Question: which of 11 crystals that contain cadmium reaches a mean nearest-neighbour distance of 2.459 Å, within 0.007 Å? I compute candidates one by one using Stillinger-Weber in LAMMPS 22 Jul 2025. The table shows the mean atomic mass, which is known for all candidates.

```
candidate      structure  mean atomic mass (u)
Cd6TeSe3S2            Pm                    92
Cd5Se4S             Imm2                    91
Cd6TeS5               Cm                    80
ZnCd3SeS3             P1                    72
CdHg4Se5            Imm2                   131
ZnCdSeS              R3m                    72
Zn5CdHg2Te8           Pm                   116
ZnCdHg4S6             Cm                    98
ZnCd5Se6              R3                    92
Zn2CdHg3Te3S3         Cm                   110
Cd4Se3S            P-4m2                    90
```

Earlier results for crystals that contain cadmium show that those with a higher mean atomic mass mostly have a larger mean nearest-neighbour distance. I use this to guide the choice. I start with Zn5CdHg2Te8, which gives 2.666 Å. The result is above the target. Next is ZnCd3SeS3, whose mean atomic mass is lower at 72 u. It gives 2.459 Å. That puts it within the tolerance of the target, so this is the crystal sought, found after two runs.